For Ti2N2O (Cmc2_1), runs with AM05 in SIESTA search for the biaxial strain in the (010) plane that brings the effective electron mass to 0.87 mₑ, within 0.01 mₑ. Prior to these calculations, PBEsol was used to relax the structures. Sampling is restricted to -1.5, -0.75, 0 and +1.5 %, with nothing in between.

A first calculation at +1.5 % returns 0.98 mₑ.

With the first run at a limit of the range and its value too high, the remaining choices all lie on one side. The run at -0.75 % yields 0.88 mₑ.

The target of 0.87 mₑ is met within the tolerance, and the search is complete after two runs.